### Matching a set band gap within crystals that contain gallium

We look among 11 crystals that contain gallium for one whose band gap is 2.1 eV, to within 0.1 eV. Each candidate is calculated separately with SCAN in VASP 6.6.1. The crystal structures were relaxed beforehand with PBEsol, a different method from the one used here.

For each candidate we already have the mean atomic mass:

```
candidate,mean atomic mass (u)
ScAlGa2O6 (Cm),30.74
AlGaS3 (Cm),38.58
Zn6AlGa2BN8 (P1),37.87
MgGaInO4 (Imma),38.98
AlGaCu2S4 (I-4),44.00
Ga4SbAs3 (Cm),78.18
GaBSb2 (R3m),81.01
ScAlGaInS6 (R3),44.88
Al2Ga3InN6 (Cm),38.50
GaInAsP (Pmm2),72.61
Sc3GaIn3N7 (R3m),46.22
```

For crystals that contain gallium, earlier results point one way: a higher mean atomic mass mostly comes with a smaller band gap. The choice of candidate follows this.

1. AlGaCu2S4 first. Its band gap is 1.7 eV.
2. The result is below the target, so we move to a lower mean atomic mass. Al2Ga3InN6 has 38.50 u and gives 2.1 eV.

This crystal meets the condition, and the search ends here.